Locating the biaxial strain in the (001) plane at which Pt3IrSi4 (Pm) attains a prescribed density

Calculations with PBE in VASP 6.6.1 are used to determine the biaxial strain in the (001) plane at which Pt3IrSi4 (Pm) attains a density of 12.316 g/cm³, to within 0.040 g/cm³. The search is confined to the settings -3, -1.5, 0, +1.5 and +3 %, since these are the only ones at which a run can be made.

Starting at 0 %, one obtains 12.241 g/cm³. It is known that stretching a crystal usually lowers its density. With the current value too low, this fixes the side on which the search must continue, and the run with -1.5 % returned 12.444 g/cm³. The search ends without a setting that meets the tolerance. The neighbouring settings -1.5 % and 0 % give results on either side of 12.316 g/cm³, but neither lies close enough to it. The nearer of the two is 0 %, with 12.241 g/cm³, and a straight line between the two results reaches 12.316 g/cm³ at about -0.6 %.